# Finding the share of Tl replaced by Cs that gives Tl2SnCl6 (Fm-3m) a set lattice parameter c

At which share of Tl replaced by Cs does the lattice parameter c of Tl2SnCl6 (Fm-3m) come to 9.9649 Å, within 0.0200 Å? We find out with PBEsol in the unnamed plane-wave code. The runs exist for 0, 25, 50, 75 and 100 %, and for no other settings.

At 75 % the calculation gives 10.2191 Å. Too high. To find the direction we need a second point. At 100 % the result is 10.3582 Å. We draw a straight line through the last two results. It hits the target near 29 %. We run at 25 %, the closest setting, and get 9.9779 Å. That is close enough to 9.9649 Å, and we stop here after three runs.